Protocol: finding a chosen Young's modulus within a set of crystals of space group P4/mmm

The task is to find, among 13 crystals of space group P4/mmm, one with a Young's modulus of 67.6 GPa ± 9.0 GPa. Candidates are calculated one after another with PBEsol in VASP.

The volume per atom of each candidate is known from earlier calculations and is listed in the table below.

```
candidate  volume per atom (Å³)
Na2TaNbO6                 12.29
Li2MgAg                   17.35
Rb2PtCl4                  31.57
NiPt2Sn                   14.96
KAgBr2                    27.97
BaTaPO2                   16.89
Hg2Pd                     21.77
Rb2NaAuO                  27.96
CdSnO2                    14.46
Ba2TeS                    37.16
CsLiNb2O6                 12.92
HfTiH4                     7.74
Ca6SiSnO2                 21.05
```

For crystals of space group P4/mmm, earlier results suggest that the volume per atom and the Young's modulus mostly move in opposite directions. Candidates with a larger volume per atom are therefore expected to have a lower Young's modulus.

Ba2TeS is calculated first, and its Young's modulus is 53.1 GPa. The result lies below the target, which points to a smaller volume per atom. The next candidate is KAgBr2, with 27.97 Å³, and it gives 26.8 GPa. This runs against the rule of thumb: the result for KAgBr2 lies further from the target. The volume per atom is therefore not the only thing that matters, and the search proceeds. Because the last result falls short of the target, Ca6SiSnO2 is taken next for its smaller volume per atom of 21.05 Å³. Its result is 120.7 GPa. A straight line through the last two results puts the target at a volume per atom of about 24.96 Å³. Of the remaining candidates, Rb2NaAuO comes nearest (27.96 Å³), and it gives 31.8 GPa. A linear estimate from the last two results places the target near a volume per atom of 25.18 Å³. The closest remaining candidate is Hg2Pd, with 21.77 Å³, which yields 73.9 GPa. This value satisfies the tolerance, and the search among the crystals stops with this one.